Aim of this series: the biaxial strain in the (0001) plane giving Si3Ge (P3m1) a mean nearest-neighbour distance of 2.3482 Å within 0.0010 Å, found from runs with Tersoff in LAMMPS 22 Jul 2025. Only the settings -1.6, -0.8, 0, +0.8 and +1.6 % were available for runs.

Started at 0 %. Result: 2.3640 Å. The value so far was too high. Since stretching a crystal usually moves its atoms apart, the next run used -1.6 %, on the side this pointed to, and gave 2.3486 Å. With 2.3486 Å at -1.6 %, the target was met. Search complete after two runs.